Goal of this search: a volume per atom of 28.34 Å³ for SiGeSn2 (P-4m2), with a tolerance of 0.06 Å³. The setting varied is biaxial strain in the (001) plane. Calculations use r2SCAN in VASP 6.6.1. For this search, the available settings are 0, +1.2, +2.4 and +3.6 %. Values in between cannot be calculated.

The search begins at 0 %, with a result of 27.93 Å³.

We know that stretching a crystal usually gives it more volume. The current value is too low. This points to +1.2 % as the next setting. The result is 28.32 Å³. This is within the tolerance. The search ends.